### Finding the biaxial strain in the (010) plane that gives YSc6N7 (C2/m) a chosen mean nearest-neighbour distance

At what biaxial strain in the (010) plane does the mean nearest-neighbour distance of YSc6N7 (C2/m) come to 2.198 Å, give or take 0.003 Å? This search answers the question with MACE-MPA-0+D3(BJ) calculations run in MACE. Runs are available at -2, -1, 0, +1 and +2 % and at no other settings.

We begin at 0 % and obtain 2.226 Å.
The value obtained so far is too high. Since stretching a crystal usually moves its atoms apart, the next run uses −1 %, which gives 2.212 Å.
The linear estimate from the last two runs is about −2.0 %. The nearest setting we can use is −2 %, and it gives 2.197 Å.
This is within the tolerance, so the search is complete.